Calculations with PBEsol in VASP are used to find a pressure for Ga5As3N2 (Imm2). At that setting, the lattice parameter a should equal 3.485 Å within 0.009 Å. Runs are possible at 0, 3, 6 and 12 GPa, and at no other setting.

The first setting is 3 GPa. It gives 3.609 Å. So far the result is too high. It is known that pressure usually shortens the lattice parameters. The search therefore moves to 12 GPa. The value there is 3.489 Å. This is within the tolerance. No further run is needed.